### The biaxial strain in the (0001) plane at which GaIn2N3 (P-3m1) attains a prescribed band gap

This section determines, by calculation with optB88-vdW in CP2K, the biaxial strain in the (0001) plane that gives GaIn2N3 (P-3m1) a band gap of 0.52 eV to within 0.01 eV. Before these calculations, the structures were relaxed with PBEsol. At settings other than -2, -1, 0 and +1 %, no runs could be done.

At 0 %, the first calculation yields 0.38 eV.

As the value is too low and its dependence on the setting is not yet known, a second calculation is performed at +1 %. It yields 0.27 eV.

By a linear estimate based on the last two runs, the target lies at about -1.3 %. The next run is therefore at -1 %, with the result 0.48 eV.

The direction was correct, the step too small. Continuing to -2 % gives 0.52 eV.

The deviation from the target is now within the tolerance, and the search is concluded.